## The density of states near the Fermi level of crystals of space group P-6m2 that contain hafnium and a search for a target value

We look for a density of states near the Fermi level of 0.915 states/eV per atom, within 0.030 states/eV per atom, among 11 crystals of space group P-6m2 that contain hafnium. The density of states near the Fermi level is calculated with PBE in FLEUR MaX-R8.1, one candidate at a time. The geometry of each crystal was relaxed earlier, using PBEsol. The mean atomic mass is already known for every candidate. Here it is:

```
candidate	mean atomic mass (u)
Li2HfMoO4	44
LuZrHf2	156
Zr3HfN4	64
HfVN2	64
Zr2HfNbN4	64
YZrHf2	134
HfNb3	114
Hf2W2CN3	97
HfNbC2	74
Hf2V	136
Zr3Hf2Ga	117
```

Earlier results for crystals of space group P-6m2 that contain hafnium link the two properties: a higher mean atomic mass mostly comes with a higher density of states near the Fermi level. This holds for crystals of space group P-6m2 that contain hafnium, and we use it to guide the choice. The first candidate is Zr3HfN4. Its density of states near the Fermi level comes out as 0.281 states/eV per atom. Too low. The next candidate should have a higher mean atomic mass. We choose Hf2V, whose mean atomic mass is 136 u, and get 1.024 states/eV per atom. A straight line through the last two results puts the target at a mean atomic mass of about 125 u. Of the crystals left, Zr3Hf2Ga comes nearest, at 117 u. It gives 0.865 states/eV per atom. That is too low. So next we pick a crystal with a higher mean atomic mass: YZrHf2, at 134 u. It gives 0.911 states/eV per atom. That is close enough to 0.915 states/eV per atom. This crystal is the one we wanted.